The question in this section is which of 13 films that contain arsenic has an ionisation energy of 4.795 eV, to within 0.030 eV. The ionisation energy was calculated one candidate at a time with r2SCAN in VASP. The table below lists the mean nearest-neighbour distance of each candidate, taken from earlier calculations.

```
candidate           crystal structure    film  mean nearest-neighbour distance (Å)
Ga5As2P3(100)                      C2   4.4 Å                                2.528
Ga2InAs2P(100)                   Imm2   8.1 Å                                2.405
Ga2InAsP2(010)                     Cm   8.0 Å                                2.386
Al3GaIn2As3P3(010)                 Cm  18.2 Å                                2.406
ZnSiAsP(010)                       Cc   3.9 Å                                2.248
BaAgAs(11-20)                P6_3/mmc  11.4 Å                                2.829
Ga3AlAs4(11-20)                  P3m1  10.0 Å                                2.431
In2AsP(11-20)                     R3m   6.3 Å                                2.562
Tl3AsSe2S(010)                     Cm  14.4 Å                                2.630
GaInAs2(11-20)                   P3m1   6.2 Å                                2.487
GaAlAs2(11-20)                    R3m   8.1 Å                                2.432
Tl3AsSe3(11-20)                   R3m   4.9 Å                                2.659
GaIn4As5(100)                     I-4  19.0 Å                                2.581
```

In earlier results for films that contain arsenic, the mean nearest-neighbour distance and the ionisation energy mostly move in opposite directions, with a larger mean nearest-neighbour distance going with a lower ionisation energy, and this guided the choice.

For the first candidate, In2AsP(11-20), the ionisation energy is 5.274 eV. The value is above the target, so the next candidate has a larger mean nearest-neighbour distance. This is Tl3AsSe3(11-20) (2.659 Å), which gives 4.634 eV. The last two results give a linear estimate of about 2.635 Å for the mean nearest-neighbour distance. Among those left, Tl3AsSe2S(010) comes nearest at 2.630 Å, and its result is 4.785 eV. As this falls within the tolerance, this crystal is the one sought, and no further crystals were examined.